### Si3GeC2 (C222): the pressure needed for a wanted lattice parameter b

Question: what pressure gives Si3GeC2 (C222) a lattice parameter b of 14.1924 Å, within 0.0100 Å? The runs below use r2SCAN as implemented in GPAW 26.7.0. Available settings: 0, 3, 6 and 9 GPa. Calculations at other settings are not possible.

At 6 GPa, the result is 14.0196 Å.
Result so far: too low. It is known that pressure usually shortens the lattice parameters, which points to 3 GPa. That run gives 14.1020 Å.
A linear estimate from the two latest runs gives about −0.3 GPa. The closest setting I can use is 0 GPa. It gives 14.1915 Å.
It matches the target of 14.1924 Å within the tolerance. Search complete.